The elastic constant C12 across crystals that contain carbon and the search for a chosen value

The aim is to identify, among 11 crystals that contain carbon, one with an elastic constant C12 of 178 GPa within 5 GPa, and to this end the candidates are calculated one at a time with MACE-MPA-0 in MACE. The table below gives the volume per atom of the candidates, taken from earlier calculations.

```
candidate,structure,volume per atom (Å³)
HfNbSiC,R3m,15.0
Si14GeC,P-42m,19.1
NbVBC,R3m,10.6
ZrNbC2,P-3m1,12.8
GePbC,P3m1,19.8
CuTeCN,R3m,23.9
Mn3Zn2Cr3C2,P4mm,11.6
TaAlSiC,R3m,13.3
Hf2TiCN2,I4mm,11.3
SnC7,P-43m,7.7
NbVCN,P3m1,10.1
```

Among crystals that contain carbon, a larger volume per atom has mostly gone together with a lower elastic constant C12 in earlier results, which provides a guide for the search.

The first candidate is ZrNbC2, and its elastic constant C12 is calculated to be 143 GPa. With the value too low, the next choice is NbVCN, which has a smaller volume per atom of 10.1 Å³ and gives 205 GPa. The last two results, joined by a straight line, point to a volume per atom of about 11.3 Å³. The search therefore continues with Hf2TiCN2, whose volume per atom of 11.3 Å³ is the closest among those left, and obtains 175 GPa. With this result, the crystal in question is identified as the one that was sought, after three runs in total.